We sought the biaxial strain in the (0001) plane at which the mean nearest-neighbour distance of Al4Sb3As (R3m) reaches 2.6422 Å within 0.0010 Å, using PBE calculations in CP2K. Calculations are available only at the following settings: 0, +1, +2 and +3 %.

An initial calculation at 0 % yields 2.6178 Å.
It is known that stretching a crystal usually moves its atoms apart. As the value so far was too low, the search moved to +1 %, where the result was 2.6307 Å.
A linear estimate from the last two results places the target near +1.9 %. At the closest available setting, +2 %, we obtain 2.6421 Å.
The result is within the tolerance, so no further runs were required.